For Al3Ga3PN5 (P3m1), the question is which strain along [1-100] under uniaxial stress gives a uniaxial stress of −0.984 GPa, with a tolerance of 0.200 GPa. The runs use PET-MAD-S 1.6 in UPET 0.3.1. Calculations are available only at -1, -0.5, +0.5 and +1 %.

Starting at +0.5 %, the result is 1.108 GPa.

The value found up to this point is too high. More stretching needs more tensile stress, so the search moves to −0.5 %, where the result is −1.096 GPa.

This meets the target of −0.984 GPa within the tolerance, which ends the search.

By interpolation between the runs, the setting for exactly −0.984 GPa is about −0.449 %.